### Finding the share of Si replaced by Bi that gives WSi2 (I4/mmm) a chosen density of states near the Fermi level

We seek the share of Si replaced by Bi at which WSi2 (I4/mmm) has a density of states near the Fermi level of 0.22 states/eV per atom, to within 0.01 states/eV per atom, and we use PBEsol in VASP 6.6.1 to find it. We can run the calculation only at 0, 5.56, 10 and 25 %.

The search opens with a run at 25 %. It yields 0.31 states/eV per atom.

An extreme setting starts the search, and its result exceeds the target. This leaves candidates on one side only. Among them, 10 % comes next and gives 0.21 states/eV per atom.

This meets the target 0.22 states/eV per atom within the tolerance and ends the search after two runs.

Interpolating between the runs, we expect exactly 0.22 states/eV per atom at about 11.50 %.